Our task is to find the biaxial strain in the (110) plane at which ZrGeO4 (I-4m2) has a mean nearest-neighbour distance of 1.945 Å, within 0.002 Å. Calculations with PBEsol, run in GPAW, will answer it. We can carry out runs at -1.5, 0, +1.5 and +3 % and at no other settings.

Our first calculation is made at 0 %. It gives 1.933 Å. So far the value is too low. Physics gives a clear hint here: stretching a crystal usually moves its atoms apart. Following that hint, we move to +3 % and obtain 1.955 Å. A linear estimate from the last two runs puts the target near +1.6 %. The nearest setting we can use is +1.5 %, and it gives 1.944 Å. This is within the tolerance, and the search ends here after three runs.